Using VASP 6.6.1 with PBE, we search for the strain along [001] under uniaxial stress giving Si5SnC6 (Cm) a volume per atom of 11.307 Å³, within 0.010 Å³. Only the settings -0.75, 0, +0.75 and +1.5 % are available for runs.

We start at +1.5 % and obtain 11.505 Å³. It is known that stretching a crystal usually gives it more volume. As the current value is too high, the search moves to 0 % and obtains 11.370 Å³. Next, a linear estimate: about -0.70 %. The nearest available setting is -0.75 %, and it gives 11.300 Å³. This lies within the tolerance of the target, so the search ends after three runs.